### Electron affinity across a set of films that contain tellurium

We search 10 films that contain tellurium for an electron affinity of 3.124 eV, within 0.030 eV, calculating one candidate at a time with r2SCAN in VASP. Before these calculations, all structures had been relaxed with PBE. Values of the band gap for all candidates were available from earlier calculations and are collected below.

| candidate | crystal structure | film | band gap (eV) |
|---|---|---|---|
| PbTe(001) | rock salt | 13.1 Å | 1.422 |
| MgTe(10-10) | wurtzite | 16.0 Å | 2.977 |
| MgCd2Te3(11-20) | P3m1 | 9.3 Å | 2.149 |
| AgInTe2(110) | I-42d | 9.3 Å | 1.276 |
| Zn3TeSe2(10-10) | – | 10 Å, Te at the surface | 1.508 |
| HgTe(110) | – | 7 Å, Te at the surface | 0.931 |
| MgPbTeSe(11-20) | R3m | 8.5 Å | 1.927 |
| Cd3Hg2Te4Se(100) | I-4m2 | 9.3 Å | 1.179 |
| GaInTe2(11-20) | R-3m | 8.6 Å | 0.331 |
| PtTeS(11-20) | P3m1 | 3.8 Å | 0.812 |

For films that contain tellurium, earlier results indicate that the electron affinity is mostly smaller where the band gap is larger. The choice of candidates follows this.

Starting with MgCd2Te3(11-20), the result is 3.612 eV.

The result exceeds the target. The next candidate therefore has a larger band gap: MgTe(10-10) (2.977 eV), which gives 3.129 eV.

This result lies within the tolerance, so this crystal is the one looked for.